This section describes how I searched for the biaxial strain in the (010) plane at which the band gap of Ge2SeS (Pmn2_1) equals 2.005 eV within 0.040 eV, with calculations at the PBE0@PBE level in GPAW 26.7.0. I took the geometries from a prior relaxation with rev-vdW-DF2. Only -1.6, -0.8, 0, +0.8 and +1.6 % can be used as settings.

At +1.6 %, the first calculation yields 2.339 eV. First run: an extreme setting, and the value is too high. There is nothing further out in that direction, so the search moves the other way. +0.8 % gives 2.220 eV.

A straight line through the last two runs reaches the target at about -0.65 %. The nearest available setting is -0.8 %, which gives 1.781 eV. Drawing a straight line through the two most recent results puts the target at roughly +0.02 %. The nearest setting I can use is 0 %. It gives 2.006 eV. The value is within the tolerance, so the search was complete after four runs.